# Reaching a target density in CsHgSbSe3 (Cmc2_1) by varying the share of Se replaced by S

The question: at which share of Se replaced by S does the density of CsHgSbSe3 (Cmc2_1) reach 6.423 g/cm³, within 0.040 g/cm³? Calculations with LDA in VASP answer it. Only the settings 0, 33.3, 50, 83.3 and 100 % are open to us.

At 50 %, the first run yields 5.979 g/cm³. Too low so far. We cannot yet tell which way to move. The second run, at 33.3 %, yields 6.140 g/cm³. A linear estimate from the last two runs points to about 4 %. The closest setting we can use is 0 %. The result there is 6.439 g/cm³. That result is close enough to the target of 6.423 g/cm³. The search stops here.